For InSb (zinc blende), the share of Sb replaced by As giving a mean nearest-neighbour distance of 2.716 Å, within 0.009 Å, was sought. The runs used PET-MAD-S 1.6+D3(BJ) in UPET 0.3.1. Runs were available for 0, 25, 50, 75 and 100 %, and only for these.

Starting at 75 %, the calculation returned 2.662 Å. The first value fell short of the target, and a second run at 25 % was needed to find the direction. It gave 2.721 Å. The result lay within the tolerance of the target, so no further runs were made. Exactly 2.716 Å corresponded to about 29.2 %, by interpolation between the runs.